We sought, among 12 crystals of space group Cmmm, one with a degree of spin polarisation near the Fermi level of 81.4 %, within 3.0 %. The degree of spin polarisation near the Fermi level was calculated for one candidate at a time, using PBEsol in CP2K.

Known values of the mean atomic mass for all candidates are given in the following table.

```
candidate  mean atomic mass (u)
MoGeO4                       39
AlGaFe4B4                    36
HfTi2CrN4                    48
HfVSe4                       91
Mn3Ni2Pt                     80
Co2Ni5Pt                     76
Fe3Ni                        57
VPbO4                        54
CoCu3                        62
AlFe2B2                      32
CrPbO4                       54
Mn2AlB2                      32
```

In earlier results for crystals of space group Cmmm, those with a higher mean atomic mass were mostly found to have a higher degree of spin polarisation near the Fermi level, and the candidates were selected accordingly.

Starting with CoCu3, we obtain a degree of spin polarisation near the Fermi level of 55.0 %. Next, Co2Ni5Pt was chosen for its higher mean atomic mass of 76 u, since the previous value was too low. It yields 76.9 %. Following the linear estimate of about 79 u for the mean atomic mass, the next candidate was Mn3Ni2Pt (80 u), which yields 33.7 %. Contrary to expectation, Mn3Ni2Pt brought the result further away. Other factors besides the mean atomic mass play a role, and the search goes on. Being too low, the value calls for a higher mean atomic mass. For HfVSe4, with 91 u, the result is 80.6 %. Accordingly, this is the crystal being sought, found after four runs.